The in-plane stress of SnO2 (rutile) is to be brought to -2.563 GPa, within 0.500 GPa, by choosing the biaxial strain in the (001) plane. Each run is a PBEsol calculation in VASP. We may carry out runs at -1.6, -0.8, +0.8 and +1.6 % and at no intermediate or additional settings.

Run 1 at +0.8 %: 2.243 GPa. So far the result is too high, and more stretching needs more tensile stress. This points to -1.6 %, where we obtain -4.848 GPa. A straight line through the last two runs reaches the target at about -0.83 %. The nearest available setting is -0.8 %, which gives -2.365 GPa. That lies within the tolerance, and the search is complete after three runs.